This search looks for the biaxial strain in the (001) plane that gives Si5Sn (I-4m2) a mean nearest-neighbour distance of 2.436 Å, within 0.003 Å. All runs use PET-MAD-S 1.6 in UPET 0.3.1. The choice is limited to -3, -1.5, 0, +1.5 and +3 %. Runs at other settings are not possible.

Run 1, at 0 %: 2.408 Å.

The value so far is too low. It is known that stretching a crystal usually moves its atoms apart. So the next setting is +3 %. It gives 2.438 Å.

The target was 2.436 Å. This result is within the tolerance. No further runs are needed.

By interpolation, the setting for exactly 2.436 Å is about +2.80 %.